This example searches among 12 crystals that contain nitrogen. The goal is a minimum direct gap of 0.859 eV, within 0.100 eV. Each run calculates one candidate with AM05 in SIESTA 5.4.2. Each candidate comes with a known mean atomic mass, shown in the table.

| candidate | structure | mean atomic mass (u) |
|---|---|---|
| Zr2SiGe3N8 | Cm | 38.61 |
| Hf2SiGe3N8 | Cm | 51.07 |
| CaGeN2 | R-3m | 35.18 |
| AlN | NiAs type | 20.49 |
| InBN2 | R3m | 38.41 |
| ScGaN2 | R-3m | 35.67 |
| AlGaIn4N6 | P3 | 53.34 |
| ScAl2N3 | P3m1 | 23.49 |
| Al2GaBN4 | I-42m | 23.82 |
| Y2Al3N5 | R-3m | 32.88 |
| LaN | P6_3/mmc | 76.46 |
| YScAlN3 | P3m1 | 33.81 |

Earlier results for crystals that contain nitrogen show that those with a higher mean atomic mass mostly have a smaller minimum direct gap. We use this to choose the next candidate.

For AlN, the first candidate, we get 4.974 eV. The value exceeds the target. Next is LaN, with a higher mean atomic mass, namely 76.46 u. The calculation gives 0.282 eV. Too low. We move to a lower mean atomic mass and choose AlGaIn4N6 (53.34 u). This gives 0.478 eV. The value falls short of the target. Next is Zr2SiGe3N8, with a lower mean atomic mass, namely 38.61 u. The calculation gives 0.908 eV. So this is the crystal we wanted. The search took four runs.